Which of 13 crystals of space group C2/c that contain arsenic has a formation energy of -0.862 eV/atom, within 0.050 eV/atom? The formation energy is calculated for one candidate at a time with PBE+U in VASP.

The following table gives the known mean atomic mass of every candidate.

| candidate | mean atomic mass (u) |
|---|---|
| Li2MnAs2O7 | 28 |
| Eu3Ga2As4 | 99 |
| Eu3Al2As4 | 90 |
| VNiAsO5 | 33 |
| NiCu2As2O7 | 37 |
| CrPdAsO4 | 42 |
| MnAg3As2O8 | 47 |
| CoHgAs2O7 | 47 |
| GdPt3IrAs6 | 126 |
| GdPd4As6 | 94 |
| Sr2EuAl2As4 | 76 |
| TlNiAsO4 | 57 |
| NiHgAs2O7 | 47 |

Earlier results for crystals of space group C2/c that contain arsenic show that those with a higher mean atomic mass mostly have a higher formation energy. This guides the choice of candidate.

The first calculation, for Sr2EuAl2As4, yields -0.969 eV/atom. With the result below the target, Eu3Al2As4 follows, having a mean atomic mass of 90 u, which is higher. Its result is -0.963 eV/atom. The result falls short of the target. The next candidate is therefore Eu3Ga2As4, whose mean atomic mass is higher at 99 u, and it yields -0.867 eV/atom. That result is within the tolerance, and this crystal is therefore the one sought.